At what biaxial strain in the (11-20) plane does the volume per atom of VInC2 (R3m) reach 13.830 Å³, to within 0.040 Å³? In this example we answer that question with PBEsol calculations in GPAW. You cannot pick any setting you like, though. A run can be carried out at 0, +1.5, +3 and +4.5 % only.

Starting at 0 %, we obtain 13.626 Å³. With the value currently too low, we can use the fact that stretching a crystal usually gives it more volume. This points us to +1.5 %, which gives 13.848 Å³. This lies within the tolerance, so the search is finished after two runs. For the record, interpolation between the runs puts exactly 13.830 Å³ at about +1.38 %.